Search among crystals that contain arsenic for a given minimum direct gap

Among 14 crystals that contain arsenic, one is sought whose minimum direct gap lies within 0.05 eV of 0.32 eV. The minimum direct gap is obtained candidate by candidate from r2SCAN+rVV10 calculations in VASP. Before these calculations, the structures were relaxed with LDA.

Each candidate's mean atomic mass, known beforehand, is given in the table below.

| candidate | structure | mean atomic mass (u) |
|---|---|---|
| Ga3SbAsP | Imm2 | 72.80 |
| AlIn6Sb3As4 | Imm2 | 98.63 |
| Al2In2As3P | R3m | 67.42 |
| In3AsP2 | P6_3mc | 80.22 |
| InAs | zinc blende | 94.87 |
| GaIn3As4 | P-43m | 89.23 |
| In4AsP3 | Amm2 | 78.39 |
| B3SbAsP | Imm2 | 43.35 |
| AlGa5AsP5 | Cm | 50.45 |
| Ga3AlAs4 | Cm | 66.98 |
| Al6Sb2As3P | Pmm2 | 55.10 |
| GaAlAs2 | R3m | 61.64 |
| Al3SbAsP | Imm2 | 51.43 |
| Al4AsP3 | Amm2 | 34.47 |

The choice is guided by earlier results for crystals that contain arsenic, in which a higher mean atomic mass is mostly accompanied by a smaller minimum direct gap.

Starting with AlIn6Sb3As4, one obtains 0.22 eV.

The value lies below the target, so InAs, whose mean atomic mass of 94.87 u is lower, is calculated next, giving 0.25 eV.

With the result below the target, GaIn3As4 follows, having a mean atomic mass of 89.23 u, which is lower. Its result is 0.38 eV.

The search ended without a match. On the results so far and the rule that guided the search, the wanted crystal should have a mean atomic mass between 89.23 u and 94.87 u, but none of the untried candidates falls within that range. The closest result was that of GaIn3As4, at 0.38 eV.